## Tuning the mean nearest-neighbour distance of Al2Cu (I4/mcm) by share of Al replaced by Sn

Looking for the share of Al replaced by Sn that gives Al2Cu (I4/mcm) a mean nearest-neighbour distance of 2.7676 Å (within 0.0200 Å). Using r2SCAN+SOC in the unnamed code. We can compute at 0, 25, 50, 75 and 100 % and at no other settings.

First run at 50 %: 2.6441 Å. Too low. One run does not show which way to go. Second run at 100 %: 2.8359 Å.

From a straight line through the last two results: about 82 %. Nearest setting, 75 %, gives 2.7562 Å. This meets the target of 2.7676 Å. Done after three runs.

Table of runs, in order:

```
share replaced (%),mean nearest-neighbour distance (Å)
50,2.6441
100,2.8359
75,2.7562
```